For AlB2PN2 (P3m1), the question is which biaxial strain in the (0001) plane yields a transverse speed of sound of 5.771 km/s, within 0.006 km/s. The answer is sought through PBEsol calculations performed with Quantum ESPRESSO. Calculations are available only at the following settings: -3, -2, -1 and 0 %.

Starting at 0 %, the value obtained is 5.788 km/s. An extreme setting was used for the first run, and the resulting value exceeded the target. The remaining settings all lie on one side of it. Of these, -2 % came next and gave 5.569 km/s.

The target lies between the results at -2 % and 0 %, so -1 % is tried next. It gives 5.773 km/s. With this result inside the tolerance, the search stops.

Table of all runs, listed in the order of execution:

```json
[
  {"strain (%)": 0, "transverse speed of sound (km/s)": 5.788},
  {"strain (%)": -2, "transverse speed of sound (km/s)": 5.569},
  {"strain (%)": -1, "transverse speed of sound (km/s)": 5.773}
]
```